### Finding the share of Si replaced by Ge at which Si3N4 (I-43d) reaches the wanted lattice parameter a

This report tracks a search for the share of Si replaced by Ge that brings the lattice parameter a of Si3N4 (I-43d) to 6.92 Å within 0.02 Å, using MACE-MPA-0 in MACE. Runs are possible only at 0, 16.7, 66.7, 83.3 and 100 %.

The first result, at 0 %, is 6.49 Å. Result of the first run: too low, at the end of the range of settings. The search therefore continues on the one remaining side, with 66.7 %, which gives 6.77 Å. Still short of the target after a step in the right direction. The next run, at 83.3 %, gives 6.84 Å. Right direction, too short a step. We continue to 100 % and get 6.91 Å. This is close enough to the target, and the search ends after four runs.